This section determines the pressure at which In2Te3 (R-3m) attains a density of 6.60 g/cm³, with a tolerance of 0.02 g/cm³. All runs use r2SCAN+D3(BJ) in VASP 6.6.1. Only the settings 0, 0.5, 1 and 2 GPa can be computed.

We begin at 1 GPa. The result is 6.78 g/cm³.

The current value is too high. Since pressure raises the density, the setting should move accordingly. The next run uses 0 GPa. Its value is 6.59 g/cm³.

At 0 GPa, the value of 6.59 g/cm³ lies within the tolerance. The search ends after two runs.

By interpolation, a value of precisely 6.60 g/cm³ corresponds to about 0.053 GPa.